At what pressure does the lattice parameter a of MgZn3Se2S2 (P3m1) come to 3.8965 Å, within 0.0060 Å? To find out, we ran PBEsol calculations in GPAW 26.7.0 at several settings. The settings open to us are 0, 2, 4 and 8 GPa, and no runs are possible in between.

A first run at 0 GPa comes out at 3.9370 Å. Our current value is too high. Physics points the way here: pressure usually shortens the lattice parameters. Following that, we moved to 4 GPa and obtained 3.8659 Å. From a straight line through the previous two points, the target should lie at roughly 2.3 GPa. Running at the nearest setting, 2 GPa, gives 3.8994 Å. The result is within the tolerance, which completes the search after three runs.